Screening crystals that contain selenium for a target band gap

Which of 14 crystals that contain selenium has a band gap of 1.95 eV, within 0.08 eV? We calculate the band gap one candidate at a time with mBJ in VASP. All crystal structures had been relaxed with PBE prior to these calculations. The table gives the known mean atomic mass of every candidate.

```
candidate	structure	mean atomic mass (u)
Zn4SeS3	Amm2	55
ZnSeO4	Pnma	35
SiSe2	I-42d	62
CsBSe3	P2_1/c	76
Zr3HfSe8	Pmm2	90
NaCrSe2	C2/m	58
ZnCdHgSe3	P3m1	103
SiSnSe4	Fmm2	77
Mg2ZnHgTe3Se	Aem2	97
Mg2Cd3Te4Se	R3m	98
In2SeS	Pmn2_1	85
GaIn2BiSe6	R3	98
NaCrSeS	R3m	47
K2Na3Ag3Se4	Cm	66
```

Earlier results for crystals that contain selenium show that a higher mean atomic mass mostly goes with a smaller band gap, which guides the choice.

The calculation begins with Zr3HfSe8 and yields 0.97 eV. Since the value lies below the target, we turn to K2Na3Ag3Se4, whose mean atomic mass is lower at 66 u. It gives 2.27 eV. A linear estimate places the target near a mean atomic mass of 72 u. The closest remaining candidate, CsBSe3 at 76 u, yields 2.37 eV. Against the rule of thumb, the value for CsBSe3 moved away from the target. The mean atomic mass is therefore only a partial guide, and the search proceeds. Since the value lies above the target, we turn to In2SeS, whose mean atomic mass is higher at 85 u. It gives 1.90 eV. This crystal meets the target of 1.95 eV, ending the search after four runs.